Finding a crystal with a given density among crystals of space group I-4m2 that contain phosphorus

Using VASP 6.6.1 with r2SCAN, we calculate the density of 12 crystals of space group I-4m2 that contain phosphorus one at a time, until one reaches 4.9 g/cm³ within 0.1 g/cm³.

The candidates and their known mean atomic masses are as follows.

| candidate | mean atomic mass (u) |
|---|---|
| Ga2CuPSe2 | 65.32 |
| Al2CuPSe2 | 51.07 |
| In2CuPSe2 | 80.35 |
| AlB2AsP2 | 30.91 |
| B3AsP2 | 28.22 |
| GaIn2Sb2P | 95.64 |
| Ga2InSbP2 | 73.00 |
| AlIn2SbP2 | 73.39 |
| AlIn2Bi2P | 117.59 |
| AlIn2Sb2P | 88.52 |
| Y2VPO8 | 32.31 |
| Al2GaAsP2 | 43.43 |

Earlier results for crystals of space group I-4m2 that contain phosphorus show that those with a higher mean atomic mass mostly have a higher density. This guides the choice of candidates.

For AlB2AsP2, the first candidate, the result is 3.4 g/cm³. Since the result falls short, the next pick has a higher mean atomic mass: In2CuPSe2 at 80.35 u, yielding 5.3 g/cm³. The linear estimate from the last two results is a mean atomic mass of about 69.94 u. Ga2InSbP2, with 73.00 u, is nearest among those left and gives 4.9 g/cm³. That matches the target of 4.9 g/cm³, and the search among crystals stops here.